The aim is to find, among 9 crystals of three elements, one whose Sommerfeld coefficient equals 25.076 mJ/(K²·mol of atoms) within 0.060 mJ/(K²·mol of atoms). Candidates are calculated one at a time with PBEsol+DMFT, using w2dynamics. Prior to these calculations, the structures were relaxed with r2SCAN. The calculations assume a paramagnet at 600 K. Earlier calculations provide the maximum instantaneous d-shell moment of each candidate, listed as follows.

| candidate | structure | max. instantaneous moment of a d shell (μB) |
|---|---|---|
| ZrFe6Ge4 | R-3m | 2.241 |
| In3Ru2Pb | Fmmm | 1.457 |
| HfTiSi | P4/nmm | 1.653 |
| Co2Sn3Pb | Fmm2 | 1.412 |
| TaWMo4 | Cmmm | 1.735 |
| Al7Ni5Pt2 | P2/m | 0.931 |
| TaCo2Si2 | I4/mmm | 1.335 |
| TaNb3B4 | Pm-3m | 1.637 |
| V2InN | P6_3/mmc | 1.868 |

Earlier results for crystals of three elements show that those with a larger maximum instantaneous d-shell moment mostly have a larger Sommerfeld coefficient. This guides the choice of candidates.

V2InN is calculated first and gives a Sommerfeld coefficient of 2.387 mJ/(K²·mol of atoms). Since the result falls short of the target, the next candidate has a larger maximum instantaneous d-shell moment. This is ZrFe6Ge4 (2.241 μB), which gives 25.059 mJ/(K²·mol of atoms). With a result matching 25.076 mJ/(K²·mol of atoms), this crystal is the one sought, identified after two runs.